We ask at which pressure the lattice parameter c of SiH9C3Cl (P2_1/m) reaches 6.29 Å, within 0.01 Å, and answer this with PET-OMat-S+D3(BJ) calculations in UPET 0.3.1. Runs are available at 0, 0.5, 1 and 1.5 GPa and at no other settings.

A first run at 0.5 GPa returns 6.40 Å. The value so far is too high. Since pressure usually shortens the lattice parameters, the next run moved to 1.5 GPa, which gave 6.26 Å. The runs at 0.5 GPa and 1.5 GPa bracket the target. At 1 GPa, in between them, we obtain 6.31 Å. The target of 6.29 Å is bracketed by the results for 1 GPa and 1.5 GPa, adjacent settings, but both miss the tolerance. The best available choice is 1 GPa, giving 6.31 Å. Drawing a straight line between the two results, the target would be reached at about 1.20 GPa.